To find a crystal with a basal-plane lattice thermal conductivity at 300 K of 11.45 W/(m K) within 2.00 W/(m K) among 10 crystals that contain aluminium, candidates are calculated one after another with PET-OMAD-S in UPET 0.3.1.

Earlier calculations provide the transverse speed of sound of all candidates, as summarized below.

| candidate | transverse speed of sound (km/s) |
|---|---|
| Al2GaAs3 (P3m1) | 2.94 |
| Al2GaN3 (P3m1) | 5.07 |
| GaAlAs2 (P3m1) | 2.82 |
| AlCd2AgSe4 (I-42m) | 1.77 |
| Al2GaP3 (P3m1) | 3.83 |
| Al2GaSb3 (P3m1) | 2.44 |
| AlIn2P3 (I-4m2) | 2.87 |
| InAlSb2 (P3m1) | 2.09 |
| AlGa3InAs5 (R3m) | 2.54 |
| AlGa2In2Sb5 (R3m) | 2.07 |

For crystals that contain aluminium, earlier results link a higher transverse speed of sound with a higher basal-plane lattice thermal conductivity at 300 K in most cases, which indicates where to look next. The search opens with Al2GaSb3, at 33.13 W/(m K). With the result above the target, the search moves to a lower transverse speed of sound and takes InAlSb2 (2.09 km/s), which gives 11.43 W/(m K). This is the crystal that matches 11.45 W/(m K), found after two runs.